Biaxial strain in the (010) plane needed for a chosen in-plane stress in GaInSbP (Pmm2)

This search finds the biaxial strain in the (010) plane for which the in-plane stress of GaInSbP (Pmm2) equals 1.841 GPa within 0.200 GPa. Calculations: PBEsol, VASP. Calculations exist for -1.6, -0.8, +0.8 and +1.6 % and for no other settings.

The first run, at -0.8 %, gives -0.929 GPa.

The value so far is too low. Since more stretching needs more tensile stress, the next setting is +1.6 %. It gives 1.783 GPa.

That is close enough to 1.841 GPa. The search stops after two runs.